The task is to find the biaxial strain in the (001) plane at which the in-plane stress of TiMoN (I-4m2) reaches −7.7 GPa, to within 0.7 GPa. Calculations with PBE in VASP are used to answer it. Runs are limited to -1.6, -0.8, +0.8 and +1.6 %, and no intermediate settings are available.

We began at +1.6 %, which gives 6.2 GPa.
Because more stretching needs more tensile stress, a value that is too high points towards +0.8 %. That setting is run next and yields 3.3 GPa.
Drawing a straight line through the two most recent results puts the target near −2.23 %. At −1.6 %, the closest available setting, the result is −7.4 GPa.
That lies within tolerance, and no further runs are needed.